The aim is to find the strain along [100] under uniaxial stress that brings the mean nearest-neighbour distance of CuSbS2 (Pnma) to 2.327 Å with a tolerance of 0.001 Å. Calculations are carried out at the PBEsol level in the unnamed plane-wave code. The settings considered here are limited to -1.5, 0, +1.5 and +3 %.

Starting at 0 %, we obtain 2.318 Å.

The result to date is too low. It is established that stretching a crystal usually moves its atoms apart, so the search continues with +3 %, for which a value of 2.328 Å is obtained. As this matches 2.327 Å within the tolerance, the procedure is complete after two runs.